The question is at which strain along [100] under uniaxial stress the volume per atom of SrTiO3 (I4/mcm) reaches 11.880 Å³, within 0.009 Å³. Calculations with PBEsol in the unnamed code answer it. Runs are available only at -1, 0, +1 and +2 %.

Starting at 0 %, the calculation gives 11.756 Å³. So far the result is too low. Because stretching a crystal usually gives it more volume, the search moved to +2 %. That run gave 11.883 Å³. No further runs are needed. The tolerance is met.